**Target density of states near the Fermi level for Nb (bcc): search over the share of Nb replaced by Ta**

The question is at which share of Nb replaced by Ta the density of states near the Fermi level of Nb (bcc) reaches 1.31 states/eV per atom, within 0.01 states/eV per atom. It is answered by PBEsol calculations in CP2K 2026.2. The runs are restricted to 0, 25, 50, 75 and 100 %.

The search is started at 75 %, where 1.28 states/eV per atom results.

The value is too low. Since the direction is not yet known, 25 % is tried next, and 1.33 states/eV per atom is obtained.

A straight line through the last two runs reaches the target at about 45 %. The nearest available setting, 50 %, gives 1.31 states/eV per atom.

With this, the target of 1.31 states/eV per atom is met within the tolerance, and the search is ended.